For Co3Ir (P-6m2), a volume per atom of 12.241 Å³ is targeted, with a tolerance of 0.009 Å³. The share of Ir replaced by Rh is varied, and each setting is calculated with revPBE in SIESTA. Runs could be carried out at 0, 33.3, 66.7 and 100 % and at no other setting.

The search begins at 0 %, which gives 12.371 Å³.
The first run was made at an extreme setting. Its result was too high. This left only the settings on one side as candidates. The next choice was 33.3 %, which gave 12.311 Å³.
Following a straight line through the two latest results, the target should lie near 72 %. The run is made at 66.7 % and yields 12.246 Å³.
The result meets the target of 12.241 Å³ within the tolerance. No further run is needed, and the search ends after three runs.